This entry finds the number of layers at which the band gap of BN (R3m) reaches 4.227 eV, within 0.030 eV. Calculations with PBE in GPAW 26.7.0 supply each value. The calculations use crystal structures relaxed beforehand with another method, rev-vdW-DF2. Runs are possible at 1, 2, 3 and 4 layers only.

Starting at 2 layers, the calculation gives 4.463 eV. This is above the target. One run does not show which way to move, so a second run follows at 1 layer. It gives 4.668 eV. The step went the wrong way, so the run at 4 layers, on the other side, follows and gives 4.063 eV. The runs at 2 layers and 4 layers enclose the target. A run at 3 layers, between them, gives 4.231 eV. With this result inside the tolerance, the search concludes after four runs.